The aim is to identify, among 9 crystals of space group P-4m2, a crystal whose minimum direct gap is 1.54 eV within 0.05 eV. Candidates are calculated sequentially with rev-vdW-DF2, using CP2K 2026.2.

For each candidate, the volume per atom from earlier calculations is given in the following table.

```
candidate  volume per atom (Å³)
GaInP2                     23.5
ZnCdSe2                    26.4
Cd2TeSe                    32.8
Zn2TeSe                    26.4
ZrTi3O8                    12.2
GaAlP2                     20.8
SnC3                       10.5
GeC3                        8.7
AlInP2                     23.3
```

Within crystals of space group P-4m2, earlier results associate a larger volume per atom mostly with a smaller minimum direct gap, which guides the choice. Starting with GaAlP2, the calculated minimum direct gap is 1.76 eV. Since the value exceeds the target, the search moves to a larger volume per atom and takes GaInP2 (23.5 Å³). Its result is 0.61 eV. From the last two results, a linear estimate locates the target at a volume per atom of about 21.3 Å³. AlInP2, at 23.3 Å³, is the closest candidate left and gives 1.51 eV. AlInP2 meets the target with 1.51 eV, after three runs.